The aim is to find the pressure at which the minimum direct gap of SiO2 (P4_32_12) reaches 5.569 eV, within 0.020 eV. Calculations with LDA in VASP answer this. All calculations start from structures that PBEsol had already relaxed. Only the settings 0, 2.5, 5, 7.5 and 10 GPa were available for the runs.

The first run, at 0 GPa, gives 5.315 eV. Since the first setting lies at one end of the range, a result that is too low leaves only one side open. The search moves to 5 GPa. This run gives 5.558 eV. The run at 5 GPa gives 5.558 eV, which is close enough to 5.569 eV. This concludes the search.